The goal is a band gap of 1.758 eV, within 0.100 eV, found among 16 crystals that contain gallium. The band gap of each candidate is calculated in turn with PBEsol in Quantum ESPRESSO. For guidance, here is the known mean atomic mass of each candidate.

| candidate | structure | mean atomic mass (u) |
|---|---|---|
| Ga2InSb2As | Imm2 | 95 |
| GaTlBi2O6 | P-6m2 | 79 |
| ScGa2N3 | Immm | 38 |
| YAlGa2As4 | Pm | 69 |
| Ba2YGaS5 | Cmc2_1 | 66 |
| AlGaIn2O6 | P-3m1 | 42 |
| GaCd3N | Pm-3m | 84 |
| ScAl2GaO6 | P-3m1 | 26 |
| GaInP2 | Pmmn | 62 |
| Sr2GaSbO6 | P4/mcc | 46 |
| Sr2TaGaO6 | I4/m | 52 |
| Al5GaN6 | Pm | 24 |
| AlGaIn4Sb2P4 | Cm | 77 |
| Ga2In3As2N3 | Imm2 | 68 |
| Li6GaCu | P-6m2 | 22 |
| Al2Ga2SiO8 | C2/m | 27 |

In earlier results for crystals that contain gallium, the band gap was mostly smaller where the mean atomic mass was higher. This helps decide which candidate to try. First up is Sr2GaSbO6, with a band gap of 1.229 eV. The value falls short, so we pick ScGa2N3, with a lower mean atomic mass of 38 u. Its result is 1.668 eV. This is the crystal we were looking for, so the search stops here.